We have 8 sheets that contain molybdenum. We want one whose in-plane Young's modulus is 115.9 N/m, give or take 1.0 N/m. Candidates are calculated one by one with r2SCAN in VASP. We start from known values. Earlier calculations give the mean nearest-neighbour distance listed here for each candidate.

| candidate | mean nearest-neighbour distance (Å) |
|---|---|
| MoSeS | 2.4452 |
| MoTeSe | 2.6040 |
| MoSe2 | 2.5324 |
| Mo2SeS3 | 2.4238 |
| MoTe2 | 2.7266 |
| MoS2 | 2.4060 |
| Mo2Se3S | 2.4682 |
| WMoSeS3 | 2.4244 |

Among sheets that contain molybdenum, a larger mean nearest-neighbour distance mostly goes with a lower in-plane Young's modulus. We use this to choose the next candidate.

The first candidate is MoTe2. Its in-plane Young's modulus comes out at 82.1 N/m. That is too low. So we pick a crystal with a smaller mean nearest-neighbour distance: MoSe2, whose mean nearest-neighbour distance is 2.5324 Å. It gives 110.5 N/m. A straight line through the last two results puts the target at a mean nearest-neighbour distance of about 2.4955 Å. Of the candidates left, Mo2Se3S comes nearest, at 2.4682 Å, and it gave 115.3 N/m. That matches 115.9 N/m. The search ends after three runs.